This study seeks the share of In replaced by Al that brings the lattice parameter c of GaIn3O6 (R3) to 14.2404 Å, within 0.0600 Å, by means of PBEsol calculations with VASP. The set of settings at which runs were possible comprises 0, 33.3, 66.7 and 100 % and no others.

The first run, at 66.7 %, gives 13.3405 Å. Because the value is too low and one run alone does not reveal which way to proceed, a second calculation at 100 % is carried out. It returns 13.1211 Å.

Since the previous step led away from the target, the next calculation is placed on the other side, at 33.3 %, yielding 13.7588 Å. The result approached the target without attaining it, and the next setting, 0 %, lies further on. It returns 14.2297 Å. The value thus meets the target of 14.2404 Å within the stated tolerance, and the search ends here after four runs.

A summary of all runs, arranged in the order in which they were made, is provided below.

\begin{tabular}{lr}
\hline
share replaced (\%) & c (Å) \\
\hline
66.7 & 13.3405 \\
100 & 13.1211 \\
33.3 & 13.7588 \\
0 & 14.2297 \\
\hline
\end{tabular}